## Determination of the biaxial strain in the (110) plane at which MnN (zinc blende) attains a prescribed strain normal to the plane

It is asked at which biaxial strain in the (110) plane the strain normal to the plane of MnN (zinc blende) reaches −1.561 %, within 0.300 %. The question is answered by calculations with r2SCAN in VASP 6.6.1. The settings open to calculation are restricted to -2, -1, +1 and +2 %.

A first calculation is made at −1 %, giving 1.385 %.

The value obtained so far is too high. Since a crystal that is stretched in a plane usually gets thinner across it, the next run is made at +1 %, which gives −1.401 %.

The tolerance is thereby met, and no further runs are needed.